**Finding the pressure that sets the mean nearest-neighbour distance of Sn3Se2S (P-3m1)**

For Sn3Se2S (P-3m1) we seek the pressure that brings its mean nearest-neighbour distance to 2.930 Å, allowing a tolerance of 0.004 Å. The calculations are run with vdW-DF-C09 in SIESTA 5.4.2. Runs are available at 0, 1.5, 3 and 4.5 GPa only, so the answer must be sought among these settings.

A first calculation at 0 GPa yields 2.963 Å. Our value is too high at this stage. Since pressure usually brings the atoms closer together, the next setting to try is 1.5 GPa, and it gives 2.938 Å. We moved in the right direction but fell short, and the next run is therefore at 3 GPa. It yields 2.916 Å. Between 1.5 GPa and 3 GPa there are no further settings, and although their results straddle 2.930 Å, neither is close enough. We report 1.5 GPa as the closest, at 2.938 Å. Drawing a straight line between the two results, the target would be met at about 2.0 GPa.